# Finding the right pressure for the lattice parameter c of MnZnAlCu (P4mm)

In this part we want to find the pressure at which the lattice parameter c of MnZnAlCu (P4mm) reaches 6.58 Å, within 0.01 Å. To answer this we ran calculations with PBE in SIESTA. Our choice was restricted to the settings we could actually run, which were 0, 4, 8 and 12 GPa.

We started at 0 GPa and got 6.78 Å. Our current value is too high. From physics we expect that pressure usually shortens the lattice parameters. Following that, we chose 4 GPa, and it gave 6.67 Å. A linear estimate based on the last two runs gives about 7.3 GPa. We ran 8 GPa, as close to that as possible, and obtained 6.58 Å. That lies within the tolerance of the target, so no more runs are needed.